## Adjusting strain along [110] under uniaxial stress to reach a target transverse strain for Ba2SnPbO6 (P4/mmm)

This section describes a search for the strain along [110] under uniaxial stress at which the calculated transverse strain of Ba2SnPbO6 (P4/mmm) equals -0.096 % within 0.020 %. All runs used PET-OMAD-S as implemented in UPET. Runs are available at -1, -0.5, +0.5 and +1 % and at no other settings.

We began at +1 %, which yields -0.202 %. Because a crystal that is stretched in one direction usually shrinks across it, a result that is too low points towards -0.5 %. The calculation at that setting gives 0.105 %. A linear estimate based on the last two points places the target near +0.48 %. We therefore ran at +0.5 %, the closest setting available, and obtained -0.102 %. As this falls within the tolerance, the search stops, having taken three runs in total.